W4Se5S3 (P3m1): the strain along [0001] under uniaxial stress at which a target effective hole mass is reached

The question is at which strain along [0001] under uniaxial stress the effective hole mass of W4Se5S3 (P3m1) reaches 0.83 mₑ, within 0.01 mₑ. It is answered by r2SCAN+D3(BJ) calculations in VASP 6.6.1. The runs are restricted to 0, +0.75, +1.5 and +2.25 %.

At +1.5 %, a value of 0.86 mₑ is found in the first run. Too high a value is found, but one run does not show the direction. A second run at 0 % gives 0.79 mₑ. Linear estimation from the last two runs points to about +0.86 %, so +0.75 % is used as the nearest setting. This yields 0.83 mₑ. This result is accepted, as it falls within the tolerance of the target. The search required three runs.

The runs are summarised below in the order in which they were made.

| strain (%) | hole mass (mₑ) |
|---|---|
| 1.5 | 0.86 |
| 0 | 0.79 |
| 0.75 | 0.83 |